Search among crystals that contain tellurium for a target minimum direct gap

Which of 8 crystals that contain tellurium has a minimum direct gap of 0.30 eV, within 0.05 eV? The minimum direct gap is calculated with SG4 in VASP, one candidate at a time.

Earlier calculations give the formation energy of each candidate, listed below.

| candidate | structure | formation energy (eV/atom) |
|---|---|---|
| NaAl2AgTe4 | I-4 | -0.3723 |
| MgCd4Te5 | R3m | -0.4174 |
| Al2CuAgTe4 | I-4 | -0.2362 |
| LiAl2AgTe4 | I-4 | -0.4188 |
| Zn2GaAgTe4 | I-42m | -0.2701 |
| AlAgTe2 | P-4m2 | -0.2142 |
| Ga3CuP2Te2 | P-4m2 | -0.2497 |
| AlCuTe2 | Pmn2_1 | -0.1823 |

Among crystals that contain tellurium, a higher formation energy has mostly gone with a smaller minimum direct gap in earlier results. The choice of the next candidate relies on this, within crystals that contain tellurium only.

Starting with AlAgTe2, the calculated minimum direct gap is 0.61 eV.

Above target, so a higher formation energy is needed. AlCuTe2, at -0.1823 eV/atom, gives 0.29 eV.

The value lies within the tolerance, so this crystal is the answer to the search.